**Finding the pressure that gives HfZn2SnN4 (Pc) a chosen lattice parameter c**

The aim was to find the pressure that brings the lattice parameter c of HfZn2SnN4 (Pc) to 5.881 Å, within 0.008 Å. I calculated it with PET-OMat-S in UPET. I can only run the calculation at the following settings: 0, 4, 8 and 16 GPa.

I started at 0 GPa, which gives 5.935 Å. So far the value is too high. Since pressure usually shortens the lattice parameters, I moved to 4 GPa, which gives 5.886 Å. That result lies close enough to the target of 5.881 Å, and the search stops after two runs.